## Search over strain along [010] under uniaxial stress for a wanted transverse strain of IrRu4 (Cm)

The question was at which strain along [010] under uniaxial stress the transverse strain of IrRu4 (Cm) reaches −0.7 %, within 0.1 %. It was answered by calculations with MACE-MPA-0 in MACE. Runs can only be carried out at the following settings: -3, -1.5, +1.5 and +3 %.

The first run, at +1.5 %, gave −0.4 %.

The run so far gave a value that is too high, and a crystal that is stretched in one direction usually shrinks across it. This points towards +3 %, which was run next and gave −0.7 %.

With this result the target of −0.7 % is reached within the tolerance, and the search was ended after two runs.